Our goal here: a mean nearest-neighbour distance of 2.5695 Å for TiWGe (P-62m), within 0.0020 Å, by choosing the right pressure. All runs are done with PET-OMAD-S in UPET 0.3.1. You can pick from 0, 3, 6 and 12 GPa, and no other settings are possible for the runs.

We start at 6 GPa and get 2.5565 Å.

We know that pressure usually brings the atoms closer together. With the current value too low, that points towards 3 GPa, and the run there gives 2.5681 Å.

That is close enough to 2.5695 Å, and the search ends after two runs.